### Matching the mean nearest-neighbour distance of TaNbAl12Mo2 (Pmmm) to a target through the strain along [100] under uniaxial stress

Question: which strain along [100] under uniaxial stress gives TaNbAl12Mo2 (Pmmm) a mean nearest-neighbour distance of 2.6630 Å, to within 0.0010 Å? Runs with VASP at the PBEsol level settle it. We can run at -3.6, -2.4, -1.2 and 0 % and at no other setting.

The first run, at 0 %, gives 2.6829 Å. −1.2 % is run next, because the value is too high and stretching a crystal usually moves its atoms apart. It gives 2.6761 Å.

From a straight line through the last two runs, the estimate is −3.5 %. The run at −3.6 %, nearest to it, gives 2.6633 Å. At −3.6 %, 2.6633 Å meets the target of 2.6630 Å, after three runs.